### Sifting through films with (111) faces in pursuit of a given surface energy

We look for a crystal with a surface energy of 0.9 J/m², within 0.1 J/m², among 12 films with (111) faces, calculating one candidate after another with MACE-MPA-0 in MACE.

The mean nearest-neighbour distance of every candidate is known from earlier calculations and is listed here.

```
candidate      crystal structure    film  mean nearest-neighbour distance (Å)
Al2Cu(111)          antifluorite   6.6 Å                                 2.46
Cs2SnCl6(111)              Fm-3m  12.4 Å                                 2.75
Cs2TeI6(111)               Fm-3m  20.1 Å                                 3.25
Ta(111)                      bcc   9.6 Å                                 2.75
Mg2Si(111)          antifluorite  14.6 Å                                 2.72
AuPt3(111)            Cu3Au type  11.6 Å                                 2.81
K(111)                       bcc  12.1 Å                                 4.56
AuBi2(111)              fluorite  16.4 Å                                 3.04
W(111)                       bcc   3.6 Å                                 2.54
In(111)                      bcc   5.5 Å                                 3.18
Na2S(111)           antifluorite  15.1 Å                                 2.83
LuGa3(111)            Cu3Au type   7.3 Å                                 2.89
```

Earlier results for films with (111) faces show that those with a larger mean nearest-neighbour distance mostly have a lower surface energy, which helps to guide the choice.

The search opens with In(111), and the result is 0.4 J/m². Since the value is below the target, a crystal with a smaller mean nearest-neighbour distance comes next. LuGa3(111), whose mean nearest-neighbour distance is 2.89 Å, yields 0.9 J/m². That settles it: this is the crystal that meets the target of 0.9 J/m².